**Search among crystals that contain lanthanum for a specified density of states near the Fermi level**

This entry records the search for a crystal, among 8 crystals that contain lanthanum, with a density of states near the Fermi level of 0.478 states/eV per atom, within 0.010 states/eV per atom. The density of states near the Fermi level is calculated with PBEsol in VASP, one candidate at a time.

The following table lists the volume per atom of the candidates, taken from previous calculations.

| candidate | volume per atom (Å³) |
|---|---|
| La2CoSiO6 (P4/mmm) | 10.726 |
| LaCoSi2 (Cmcm) | 17.423 |
| LaRuSi3 (I4mm) | 17.708 |
| BaLaFe2O6 (R32) | 11.503 |
| LaZrN2 (R-3m) | 14.242 |
| La2HfCoO6 (P4/mmm) | 12.382 |
| BaLaPd4As4 (C2/m) | 19.731 |
| La2AgPtGe2 (P-6m2) | 22.337 |

The search is guided by earlier results for crystals that contain lanthanum: in these, a larger volume per atom is mostly accompanied by a higher density of states near the Fermi level.

Calculated first, LaZrN2 gives a density of states near the Fermi level of 0.264 states/eV per atom.

Too low. The search turns to BaLaPd4As4, whose volume per atom of 19.731 Å³ is larger, and finds 0.387 states/eV per atom.

This lies below the target. With its larger volume per atom of 22.337 Å³, La2AgPtGe2 is calculated next and gives 0.607 states/eV per atom.

After three runs, the search is closed without a result. The rule used to select candidates, taken together with the values already computed, places the required volume per atom between 19.731 Å³ and 22.337 Å³. No untried candidate lies in this range. Of the crystals examined, BaLaPd4As4 came nearest, with 0.387 states/eV per atom.